### Locating a crystal with a set maximum zone-centre phonon frequency without LO shift among crystals that contain calcium

Objective: a maximum zone-centre phonon frequency without LO shift of 206.1 cm⁻¹ ± 20.0 cm⁻¹ among 9 crystals that contain calcium. Method: PBEsol in VASP 6.6.1, one candidate per run.

The bulk modulus of each candidate is known from earlier calculations and is listed below.

```
candidate,bulk modulus (GPa)
Ca3SeS2 (P-3m1),58.2
CaGa2 (cubic Laves),56.0
CaY2Se4 (spinel),51.6
CaCN2 (R-3m),75.0
CaRu2P2 (I4/mmm),125.7
Sr2CaTe3 (P-3m1),37.1
CaPd2P2 (I4/mmm),127.8
BaCa2S3 (P-3m1),54.8
Ca2TiSnO6 (P4/mmm),174.7
```

The choice of candidates follows a trend seen earlier for crystals that contain calcium. Where the bulk modulus is higher, the maximum zone-centre phonon frequency without LO shift is mostly higher as well.

The first candidate is BaCa2S3. Its maximum zone-centre phonon frequency without LO shift comes out as 297.9 cm⁻¹. Above target. The next candidate, CaY2Se4, has a lower bulk modulus of 51.6 GPa and returns 221.6 cm⁻¹. This crystal meets the target, and no further candidates need to be checked.